For In2SbAs (P-4m2), the pressure that brings the lattice parameter a to 4.536 Å within 0.006 Å was sought through calculations with PBE in VASP. Only the values 0, 1.5, 3 and 4.5 GPa can be sampled in the calculations.

A first run was made at 4.5 GPa and gave 4.407 Å. Because pressure usually shortens the lattice parameters, a value that is too low indicates on which side the next setting should lie. Accordingly, 1.5 GPa was tried, with a result of 4.488 Å. According to a straight line through the two latest results, the target lies at about -0.3 GPa. At 0 GPa, the nearest possible setting, 4.537 Å was obtained. This result is within the tolerance, so the search was concluded.